# Screening of films with (11-20) faces for electron affinity

Which of 13 films with (11-20) faces has an electron affinity of 3.600 eV, to within 0.100 eV? To answer this, the electron affinity is calculated for individual candidates in turn, using HSE06@PBE in GPAW. Structural relaxation was carried out in advance with PBE, not with the method used for the values reported here. For each candidate, the band gap is already known from previous calculations and is listed below.

```
candidate             crystal structure                    film  band gap (eV)
Al2Ga2BiSb2As(11-20)                  –  9 Å, As at the surface            1.1
Al2InN3(11-20)                     P3m1                   6.5 Å            2.2
Ga2S3(11-20)                       R-3c                   6.2 Å            2.1
CaHfO2F2(11-20)                     R3m                   7.4 Å            5.7
Cd2SeS(11-20)                      P3m1                   4.3 Å            3.1
Al3SbAs2(11-20)                    P3m1                   6.3 Å            0.7
NaSbSeS(11-20)                      R3m                   6.1 Å            1.3
AlGaIn2N4(11-20)                   P3m1                   5.1 Å            1.5
SrPbTe2(11-20)                     R-3m                   7.1 Å            1.1
LaLuO3(11-20)                      P3m1                   5.6 Å            4.1
Mg2ZnCdO4(11-20)                   P3m1                   5.1 Å            3.1
KNaCl2(11-20)                      R-3m                   4.3 Å            5.8
CdTe(11-20)                    wurtzite                   9.3 Å            2.2
```

Among films with (11-20) faces, a larger band gap has in earlier results mostly gone with a smaller electron affinity. The choice of candidates is guided accordingly.

1. Starting with Al2Ga2BiSb2As(11-20), the calculation yields an electron affinity of 3.791 eV.
2. The result lies above the target, so NaSbSeS(11-20) is taken next because of its larger band gap of 1.3 eV. It gives 3.838 eV.
3. Contrary to the rule of thumb, the result for NaSbSeS(11-20) is further from the target than before. This shows that the band gap is not all that matters, and the search goes on. To lower the result, the next crystal has a larger band gap: Ga2S3(11-20), at 2.1 eV. Its calculation gives 4.730 eV.
4. The result for Ga2S3(11-20) moved away from the target, contrary to the rule of thumb. This indicates that the band gap is not the sole factor. The search continues. Since the result exceeds the target, the next candidate should have a larger band gap. This is LaLuO3(11-20) (4.1 eV), which gives 1.287 eV.
5. Since the result falls short of the target, the next candidate should have a smaller band gap. This is Al2InN3(11-20) (2.2 eV), which gives 3.922 eV.
6. With the result too high, a candidate with a larger band gap is selected, namely Cd2SeS(11-20) at 3.1 eV. It yields 3.605 eV.

This is the crystal that was sought, and the search ends.